**How the strain along [001] under uniaxial stress must be set to reach the wanted uniaxial stress in Sr2TiNbO6 (P4/mmm)**

Find the strain along [001] under uniaxial stress that brings the uniaxial stress of Sr2TiNbO6 (P4/mmm) to -3.712 GPa within 0.500 GPa. Calculations use PBE in VASP 6.6.1. The runs are restricted to -1.6, -0.8, +0.8 and +1.6 %, and no other settings are available.

We start at -1.6 % and obtain -4.978 GPa. So far the result is too low, and more stretching needs more tensile stress. This points to -0.8 %, where we obtain -2.388 GPa. Between the neighbouring settings -1.6 % and -0.8 % the result passes -3.712 GPa, but neither comes within the tolerance. The best available is -1.6 %, giving -4.978 GPa. Drawing a straight line between the two results, the target would be reached at about -1.21 %.